A minimum direct gap to order: picking from sheets that contain sulfur

The search covers 11 sheets that contain sulfur, looking for one with a minimum direct gap of 2.82 eV, within 0.04 eV. Each candidate is calculated separately with optB88-vdW in CP2K.

The following table lists the mean nearest-neighbour distance of the candidates, known from earlier calculations.

| candidate | form | mean nearest-neighbour distance (Å) |
|---|---|---|
| BiSb3S6 | single layer | 2.680 |
| ZrS2 | single layer | 2.577 |
| ZrHfS4 | 2 layers | 2.554 |
| SrBiS2F | single layer | 2.578 |
| W2SeS3 | single layer | 2.442 |
| Hf3Se5S | single layer | 2.624 |
| InS | turned 180°, S over S | 2.562 |
| CdSnSb2S6 | single layer | 2.489 |
| Al2SeS | single layer | 2.400 |
| HfS2 | 4 layers | 2.549 |
| ZrSnS4 | single layer | 2.579 |

Earlier results for sheets that contain sulfur show that those with a larger mean nearest-neighbour distance mostly have a smaller minimum direct gap. This guides the choice of the next candidate.

First up is Hf3Se5S, which gives 1.58 eV.

The result is too low. Aiming higher, we pick a candidate with a smaller mean nearest-neighbour distance, namely W2SeS3 with 2.442 Å, and obtain 1.76 eV.

The value falls short, which calls for a smaller mean nearest-neighbour distance. Next comes Al2SeS, with 2.400 Å, and it yields 2.81 eV.

This is the crystal the search was looking for, found after three runs.